Finding the pressure that gives CaZrPd4Bi2 (R-3m) the wanted lattice parameter c

The question here is what pressure brings the lattice parameter c of CaZrPd4Bi2 (R-3m) to 23.82 Å, to within 0.06 Å. Calculations with PBEsol in VASP answer it. The settings we could run are 0, 2, 4 and 8 GPa. Nothing in between was computed.

Starting at 0 GPa gives 24.00 Å.

Pressure usually shortens the lattice parameters. Given that the value is too high, 4 GPa is the sensible next setting, and it gives 23.48 Å.

A linear estimate gives about 1.4 GPa. The closest available setting is 2 GPa, with 23.71 Å.

This search ends without a match. The target, 23.82 Å, falls between the results for the neighbouring settings 0 GPa and 2 GPa, and neither is close enough. 2 GPa comes nearest, with 23.71 Å. A linear estimate puts the target at roughly 1.2 GPa.